Which of 8 crystals of space group F-43m that contain platinum has a Fermi velocity of 4.979 ×10⁵ m/s, within 0.200 ×10⁵ m/s? We calculate the Fermi velocity with PBEsol in SIESTA 5.4.2, one candidate at a time.

The mean atomic mass is known for all candidates. The table collects it.

| candidate | mean atomic mass (u) |
|---|---|
| Li2PtSb | 82.7 |
| Li2GaPt | 69.7 |
| Li2AlPt | 59.0 |
| Li2InPt | 80.9 |
| LiInPtSn | 108.9 |
| ScAlCdPt | 94.9 |
| LiMgPtSn | 86.3 |
| AlCoAgPt | 97.2 |

The choice follows a trend seen in earlier results for crystals of space group F-43m that contain platinum. Those with a higher mean atomic mass mostly have a lower Fermi velocity.

We start with LiMgPtSn, whose Fermi velocity comes out at 9.823 ×10⁵ m/s. The value is too high. Next comes AlCoAgPt, whose mean atomic mass of 97.2 u is higher, and it gives 3.119 ×10⁵ m/s. We fit a straight line to the last two results and read off a mean atomic mass of about 94.2 u. Next is ScAlCdPt, whose mean atomic mass of 94.9 u is closest. It gives 5.016 ×10⁵ m/s. That value matches the target, 4.979 ×10⁵ m/s, and the search ends after three runs.